Target: a maximum zone-centre phonon frequency without LO shift of 547.25 cm⁻¹, within 30.00 cm⁻¹, among 11 crystals that contain tungsten. Each candidate is calculated in turn with r2SCAN in VASP.

Each candidate's mean nearest-neighbour distance, as obtained in earlier calculations, is given in the table.

| candidate | structure | mean nearest-neighbour distance (Å) |
|---|---|---|
| Ba2MnWO6 | Fm-3m | 2.153 |
| CaWO3 | cubic perovskite | 2.138 |
| WPb2 | P6_222 | 2.964 |
| WAs2 | C2/m | 2.544 |
| PtW | Pmma | 2.741 |
| HfWO5 | Pmma | 1.915 |
| WMo2 | CdI2 type | 2.730 |
| WC | rock salt | 2.186 |
| WO3 | P6/mmm | 1.906 |
| NbAl6W | P4/mmm | 2.699 |
| TaWN2 | P-6m2 | 2.206 |

Among crystals that contain tungsten, a larger mean nearest-neighbour distance has mostly gone with a lower maximum zone-centre phonon frequency without LO shift in earlier results. The search uses this as a guide.

The search begins with WO3, at 988.91 cm⁻¹.

Since the value exceeds the target, WAs2 follows, with a larger mean nearest-neighbour distance (2.544 Å) and a result of 293.34 cm⁻¹.

A straight line through the last two points meets the target at a mean nearest-neighbour distance of about 2.311 Å, so TaWN2 (2.206 Å) is next. It gives 553.77 cm⁻¹.

The result meets the target of 547.25 cm⁻¹ within tolerance, and the search ends with this crystal after three runs.